The task is to find the biaxial strain in the (0001) plane at which the density of PdTeSe (P3m1) reaches 7.979 g/cm³, to within 0.010 g/cm³. Calculations with PBE+D3(BJ) in VASP are used to answer it. Runs are limited to -1.5, 0, +1.5 and +3 %, and no intermediate settings are available.

We began at 0 %, which gives 8.077 g/cm³. The value so far is too high. Since stretching a crystal usually lowers its density, the next setting is +1.5 %, on the side this indicates. It gives 7.984 g/cm³. This meets the target of 7.979 g/cm³ within tolerance. The search is complete after two runs.